Finding the strain along [1-100] under uniaxial stress that gives AlGa4In3Se8 (P3m1) a target volume per atom

For AlGa4In3Se8 (P3m1), the strain along [1-100] under uniaxial stress is varied until the volume per atom comes to 26.46 Å³ within 0.02 Å³. Runs use VASP 6.6.1 with PBE+D3(BJ). Each run must use one of the following settings: -1, 0, +1 and +2 %.

A first run at 0 % yields 26.19 Å³.
It is known that stretching a crystal usually gives it more volume. As the value so far is too low, +2 % is chosen next and yields 26.46 Å³.
The tolerance is met, which completes the search after two runs.